## Adjusting the biaxial strain in the (0001) plane to obtain a chosen mean nearest-neighbour distance for Mg2Zn3O5 (R3m)

The question addressed by these PBEsol calculations in VASP is at which biaxial strain in the (0001) plane the mean nearest-neighbour distance of Mg2Zn3O5 (R3m) equals 1.9851 Å, within a tolerance of 0.0006 Å. Runs can be performed at 0, +0.8, +1.6 and +2.4 %, and at no settings in between.

We start at +0.8 %, where the calculation yields 1.9777 Å. At this point the result is too low. It is known that stretching a crystal usually moves its atoms apart. This points the search toward +1.6 %, where the value is 1.9819 Å. A straight line through the last two runs reaches the target at about +2.21 %. The nearest available setting is +2.4 %, which gives 1.9850 Å. This meets the target of 1.9851 Å within the tolerance, so the search stops after three runs.

All runs are collected in the following table in the order in which they were carried out.

| strain (%) | mean nearest-neighbour distance (Å) |
|---|---|
| 0.8 | 1.9777 |
| 1.6 | 1.9819 |
| 2.4 | 1.9850 |